## Data for NaF (rock salt): band gap against share of F replaced by H

The share of F replaced by H at which the band gap of NaF (rock salt) comes to 6.1 eV, within 0.2 eV, is sought. Calculations were performed with G0W0@PBE in VASP. Relaxation of the crystal structures had been carried out with PBEsol in advance. No settings other than 0, 25, 50, 75 and 100 % were considered in the calculations.

The search is started at 25 %, where 9.0 eV is obtained.
The result lies above the target. To find the direction, a second run is performed at 50 %, which yields 6.8 eV.
Continuing in the same direction, a run at 75 % is made, as the last step fell short. It yields 6.6 eV.
The last step went the right way but not far enough, so 100 %, further on, is taken next. It gives 6.1 eV.
The deviation from the target is within the tolerance. The search was therefore closed.